A volume per atom of 15.99 Å³, within 0.20 Å³, is the target for a search among 12 crystals that contain nickel. Each candidate is calculated in turn with PET-OMat-S in UPET. The mean atomic mass is already known for each candidate and is listed below.

| candidate | structure | mean atomic mass (u) |
|---|---|---|
| LiInCdNi | F-43m | 73.22 |
| NiAuSn | I4/mmm | 124.79 |
| Mg2Co3Ni3C2 | P-4m2 | 42.55 |
| MgNiF4 | Cmmm | 26.50 |
| Ni3Ru | Pmmn | 69.29 |
| MgZn2Ni | P4/mmm | 53.44 |
| Al3Ni5 | Cmmm | 46.80 |
| FeNi6Pt | Pmm2 | 75.39 |
| Fe2CoNi4Pd | Pmmm | 63.98 |
| Ni4CuAgSnSb | I-4m2 | 80.83 |
| FeCoNi2 | R-3m | 58.04 |
| Ni3Pt5 | Cmm2 | 143.93 |

A trend is known from earlier results for crystals that contain nickel: a higher mean atomic mass mostly goes with a larger volume per atom. It is applied here to guide the choice.

The search starts with MgNiF4, which gives 11.44 Å³. With the result too low, Ni4CuAgSnSb is calculated next, as its mean atomic mass of 80.83 u is higher. The value obtained is 14.07 Å³. By linear estimate, the target corresponds to a mean atomic mass of about 120.49 u. The next candidate is therefore NiAuSn, whose mean atomic mass is 124.79 u. It gives 17.86 Å³. For the target of 15.99 Å³, the mean atomic mass of the wanted crystal is placed between 80.83 u and 124.79 u by the results so far and the search rule. No remaining candidate was found in this range. Of the three runs made, the closest result was given by NiAuSn, at 17.86 Å³.